## Screening crystals of space group P-43m that contain sulfur for a target band gap

We have 10 crystals of space group P-43m that contain sulfur and want one with a band gap of 1.3 eV, allowing 0.1 eV. Calculations with WC in SIESTA are made for one candidate at a time. Before any calculation, we already know the mean atomic mass of each candidate, as listed below.

| candidate | mean atomic mass (u) |
|---|---|
| TaCu3S4 | 62.48 |
| Hg4SeS3 | 122.19 |
| Hg4Te3S | 152.15 |
| Zn4TeS3 | 60.66 |
| ZnCd3S4 | 66.36 |
| Cd4Se3S | 89.83 |
| VCu3S4 | 46.23 |
| Zn4Te3S | 84.55 |
| Hg4Se3S | 133.92 |
| Cd4SeS3 | 78.10 |

For crystals of space group P-43m that contain sulfur, earlier results suggest that mean atomic mass and band gap mostly move in opposite directions. A candidate with a higher mean atomic mass is therefore likely to have a smaller band gap, and we choose accordingly. We begin with Zn4Te3S, for which the calculation gives 1.1 eV. We fall short of the target, so the next candidate is Cd4SeS3, with a lower mean atomic mass of 78.10 u. Its result is 1.0 eV. The result for Cd4SeS3 moved away from the target, against the rule of thumb, so the mean atomic mass is not all that counts. We continue the search. Since we are below the target, we choose a crystal with a lower mean atomic mass. TaCu3S4, at 62.48 u, gives 1.9 eV. The last two results, joined by a straight line, reach the target at a mean atomic mass of roughly 72.89 u. ZnCd3S4, with 66.36 u, is the nearest candidate left, and its result is 1.3 eV. That is close enough to the target of 1.3 eV, so this crystal is our answer.